Which of 11 crystals of four elements has a mean nearest-neighbour distance of 2.1584 Å, to within 0.0200 Å? We calculate the mean nearest-neighbour distance for one candidate at a time, using PBEsol in VASP. The mean atomic mass is already known for all the candidates. It is listed below.

```
candidate    structure  mean atomic mass (u)
ScTa2VO8          Imm2                 48.82
Fe6SiGe2Sn3       P3m1                 72.05
La3YAl4O12       Im-3m                 40.28
BaCaGe2O6       P4/mmm                 41.87
Zr2HfSiO8         Pmmm                 43.08
LaLu4Y3O12          Pm                 64.87
BaZnSbF         P4/nmm                 85.87
HfTi2NbN4         P4mm                 52.89
YRe2SiB           Cmcm                100.04
AlIn5As3P3        P3m1                 76.56
Li2NbAgO4        P-6m2                 34.83
```

We can use earlier results for crystals of four elements here: those with a higher mean atomic mass mostly have a larger mean nearest-neighbour distance, so this guides the choice.

We begin with La3YAl4O12, which gives a mean nearest-neighbour distance of 2.0282 Å. Since the value is too low, we look for a higher mean atomic mass. HfTi2NbN4 has 52.89 u, and its result is 2.1047 Å. The last two results define a straight line that reaches the target at a mean atomic mass of about 61.74 u. LaLu4Y3O12, with 64.87 u, is the closest of the remaining crystals, and it gives 2.1946 Å. Let us take stock after three runs. The results and the rule we followed both point to mean atomic mass between 52.89 u and 64.87 u for the crystal we are looking for. Unfortunately, no untried candidate lies in that window, and so we stop. For the record, LaLu4Y3O12 came closest, with 2.1946 Å.